# Adjusting the strain along [100] under uniaxial stress to set the density of Al4InSbAs4 (Imm2)

Using LDA in VASP 6.6.1, we look for the strain along [100] under uniaxial stress that gives Al4InSbAs4 (Imm2) a density of 4.320 g/cm³, within 0.005 g/cm³. For this question the available settings are -2.4, -1.2, 0, +1.2 and +2.4 %, and the answer must be drawn from among them.

At -1.2 %, the starting point, the result is 4.371 g/cm³. The value so far is too high. Since stretching a crystal usually lowers its density, the next setting lies on the side that corrects this, and it is +1.2 %. It gives 4.323 g/cm³. With this result inside the tolerance, the search is complete. It took two runs.